The question addressed here is which share of Se replaced by Te yields a lattice parameter c of 9.44 Å for ZnBe3Se3S (R3m), within 0.03 Å. It is answered by r2SCAN+rVV10 calculations in the unnamed plane-wave code. The set of settings for which runs are possible is limited to 0, 33.3, 66.7 and 100 %.

The initial run is performed at 100 % and gives 9.67 Å. Since the value at the extreme setting used first was too high, the search was continued on the only remaining side, with 33.3 %. A value of 9.25 Å was obtained.

The last two runs define a straight line that meets the target near 63 %. The closest setting that can be used is 66.7 %, which gives 9.46 Å. This is within the tolerance of the target, 9.44 Å, and the search was ended after three runs.